### Selection among crystals that contain bismuth by band gap

This search looks for a crystal with a band gap of 0.478 eV, within 0.070 eV, among 10 crystals that contain bismuth. Each candidate is calculated separately with rMS-RPBEl as implemented in VASP. The candidates and their mean nearest-neighbour distance, known from earlier calculations, are as follows.

```
candidate          mean nearest-neighbour distance (Å)
Ba2BiAsO6 (Fm-3m)                                 2.16
YBi (CsCl type)                                   3.37
Sn3Bi (I-42d)                                     3.07
MgBi2O6 (C2/m)                                    2.06
Bi4TeSeO4 (Cmmm)                                  2.55
Ga3InBBi5 (R3m)                                   2.68
Ba2BiPO6 (Fm-3m)                                  2.05
Bi2SeO2 (I4/mmm)                                  2.53
Ba2BiSbO6 (R-3)                                   2.21
Ga2BiAs (P-4m2)                                   2.59
```

Among crystals that contain bismuth, a larger mean nearest-neighbour distance has in earlier results mostly gone with a smaller band gap, and the choice is made accordingly.

Starting with Sn3Bi, the calculated band gap is 0.000 eV. The result is too low. The next candidate therefore has a smaller mean nearest-neighbour distance: Ga3InBBi5, at 2.68 Å, which gives 0.000 eV. Since the value falls short of the target, the search moves to a smaller mean nearest-neighbour distance and takes Bi2SeO2 (2.53 Å). Its result is 0.516 eV. This lies within the tolerance, which identifies this crystal as the one sought.